**Tuning the density of SrCaHf2O6 (P4/mmm) by pressure**

Calculations with MACE-MPA-0, run in MACE 0.3.16, were set up to find the pressure at which the density of SrCaHf2O6 (P4/mmm) reached 7.3 g/cm³, give or take 0.1 g/cm³. Only a fixed set of settings was available for the simulations: 0, 3, 6 and 12 GPa.

The search began at 0 GPa, which gave 6.9 g/cm³. The value so far was too low. Since pressure raises the density, the next run used 3 GPa, which gave 7.0 g/cm³. According to a linear estimate from the last two points, the target lay at about 12.0 GPa. The run at 12 GPa, the nearest setting, gave 7.3 g/cm³. This result fell within the tolerance, so no further runs were needed. In all, the search took three runs.